## Searching crystals of space group R-3m for a wanted effective electron mass

Which of 15 crystals of space group R-3m has an effective electron mass of 0.631 mₑ, within 0.030 mₑ? The effective electron mass is calculated with PBEsol in VASP, one candidate at a time.

Before starting, look at the minimum direct gap of the candidates, which earlier calculations provide:

\begin{tabular}{lr}
\hline
candidate & minimum direct gap (eV) \\
\hline
RbBiO2 & 1.6 \\
RbTlO2 & 1.1 \\
GeC & 1.7 \\
LiHF2 & 8.3 \\
AlCuS2 & 2.0 \\
Li6SeC & 0.9 \\
ScSb5O12 & 3.1 \\
KScTe2 & 1.2 \\
Mg2ZnCdS4 & 1.5 \\
AgBiO2 & 2.0 \\
Cs4ZrGeCl12 & 2.6 \\
Rb2CdSeSO6 & 3.5 \\
RbLaS2 & 2.7 \\
Cs2BrCl & 4.5 \\
NaInCl4 & 2.4 \\
\hline
\end{tabular}

For crystals of space group R-3m, the minimum direct gap and the effective electron mass mostly rise together in earlier results, with a larger minimum direct gap going with a larger effective electron mass. The choice below follows this. First, NaInCl4 is calculated, giving 0.429 mₑ. Since the result is too low, we pick a crystal with a larger minimum direct gap, namely Rb2CdSeSO6 (3.5 eV), and get 0.641 mₑ. This crystal matches the target of 0.631 mₑ within the tolerance, so it is the one we were looking for.